Calculations with PET-MAD-S 1.6 in UPET 0.3.1 were made for one candidate after another, to find among 9 crystals that contain chlorine one with a transverse speed of sound of 1.82 km/s within 0.03 km/s.

Each candidate was listed with its mean atomic mass, which was known beforehand.

```
candidate    structure  mean atomic mass (u)
CsNaGeCl6        F-43m                  49.0
CsRbPdCl6        F-43m                  59.7
CsRbGe2Cl6          Pm                  57.6
LiAgCl2         P4/mmm                  46.4
Rb2CdI2Cl2      I4/mmm                  86.9
Cs2NaScCl6       Fm-3m                  54.6
CuAgCl2         P4/mmm                  60.6
Cu4Br3Cl         Pm-3m                  66.2
Li4AgBr2Cl3       Immm                  40.2
```

For crystals that contain chlorine, earlier results showed that the transverse speed of sound was mostly lower where the mean atomic mass was higher. The search made use of this.

CsRbPdCl6 was calculated first and gave 1.45 km/s. This was too low, so a crystal with a lower mean atomic mass came next: LiAgCl2, with 46.4 u. It gave 1.82 km/s. This crystal was the one sought, and no further candidates were examined.